Which biaxial strain in the (0001) plane gives TaWN2 (P3m1) the density we want

So for TaWN2 (P3m1), we're looking for the biaxial strain in the (0001) plane where the density comes out at 13.44 g/cm³, within 0.03 g/cm³. The runs are PET-OMAD-S, done in UPET. The choices are -1.6, -0.8, 0, +0.8 and +1.6 %. Those are the only settings we can run.

Let's begin at 0 %. We get 13.36 g/cm³. Right now we are too low. Here is the physics: stretching a crystal usually lowers its density. That points to -0.8 %. The result is 13.49 g/cm³. Between -0.8 % and 0 % there is nothing else to try. The target 13.44 g/cm³ lies between them, yet both results miss the tolerance. We report -0.8 %, with 13.49 g/cm³, as the closest. A straight line between the two suggests -0.49 %.